# Searching among crystals that contain nitrogen for a crystal with a chosen formation energy

Calculations at the BLYP level in Quantum ESPRESSO are used here to find, one by one, which of 11 crystals that contain nitrogen has a formation energy of -0.552 eV/atom, within 0.040 eV/atom.

From earlier calculations, mean nearest-neighbour distance is already known for each candidate:

```
candidate  structure  mean nearest-neighbour distance (Å)
TiN        rock salt                                 2.15
HfN        rock salt                                 2.30
TiMoN2          Pmm2                                 2.18
VN         rock salt                                 2.09
YSc2N3        I4/mmm                                 2.24
HfTi2CN2       P-3m1                                 2.20
InAlN2           R3m                                 1.98
ZrHf4N5         R-3m                                 2.29
ZrN        rock salt                                 2.33
ScN        rock salt                                 2.28
TiWN2           Pmm2                                 2.18
```

For crystals that contain nitrogen, earlier results indicate that formation energy mostly falls where mean nearest-neighbour distance is larger. The search uses this to pick candidates. For the first candidate, HfTi2CN2, the formation energy comes out at -1.462 eV/atom. Since the result is too low, InAlN2 is chosen next for its smaller mean nearest-neighbour distance of 1.98 Å, and it gives -0.572 eV/atom. Being within the tolerance, this crystal concludes the search.